Among 8 crystals that contain bismuth, we seek one whose effective electron mass is 0.112 mₑ within 0.020 mₑ, calculating candidates one by one with LDA in SIESTA 5.4.2. Structural relaxation preceded these calculations and used rVV10.

The following table collects the minimum direct gap of each candidate from earlier calculations.

```
candidate          minimum direct gap (eV)
GeBi2Sb2S7 (P3m1)                     0.42
GeBi2Te4 (R-3m)                       0.52
NbSn2BiO6 (Pmm2)                      1.69
Bi4Se3S3 (Pm)                         1.04
Sr2NbBiO6 (Pmm2)                      2.05
GeBiSbTe4 (R-3m)                      0.40
ScBiSb2Te6 (Cm)                       0.57
NbPb2BiO6 (Pmm2)                      1.59
```

Within crystals that contain bismuth, those with a larger minimum direct gap have mostly shown a larger effective electron mass in earlier results, and the selection follows this rule.

The search opens with GeBi2Sb2S7, at 0.209 mₑ. With the result above the target, the search moves to a smaller minimum direct gap and takes GeBiSbTe4 (0.40 eV), which gives 0.097 mₑ. This crystal is the one sought, which ends the search after two runs.